To find a crystal with an ionisation energy of 5.7 eV within 0.1 eV among 11 films with (110) faces, candidates are calculated one after another with PBEsol in VASP 6.6.1. Values of the band gap, known from earlier calculations, are given for each candidate in the table below.

| candidate | crystal structure | film | band gap (eV) |
|---|---|---|---|
| PbSe(110) | rock salt | 8.6 Å | 1.0 |
| ZnBeO2(110) | I-42d | 4.5 Å | 2.8 |
| MgSiN2(110) | – | 10 Å, Mg at the surface | 2.6 |
| GaP(110) | – | 8 Å, P at the surface | 1.1 |
| PbTe(110) | rock salt | 13.6 Å | 0.7 |
| ZnSe(110) | – | 8 Å, Se at the surface | 1.9 |
| MgO(110) | – | 10 Å, Mg at the surface | 2.1 |
| InAs(110) | zinc blende | 8.6 Å | 0.8 |
| Rb2SiF6(110) | Fm-3m | 11.9 Å | 6.7 |
| LaVN2F2(110) | Imma | 10.7 Å | 1.5 |
| ScAlGaN3(110) | I4mm | 6.5 Å | 1.5 |

Within films with (110) faces, those with a larger band gap have mostly shown a higher ionisation energy in earlier results, and the selection follows this rule. The first candidate is Rb2SiF6(110), with an ionisation energy of 8.1 eV. Since the result exceeds the target, the next choice is ZnBeO2(110), whose band gap of 2.8 eV is smaller. It yields 6.3 eV. This is too high, so a crystal with a smaller band gap is next: ZnSe(110), with 1.9 eV. It gives 5.7 eV. This is the crystal sought, and the search ends.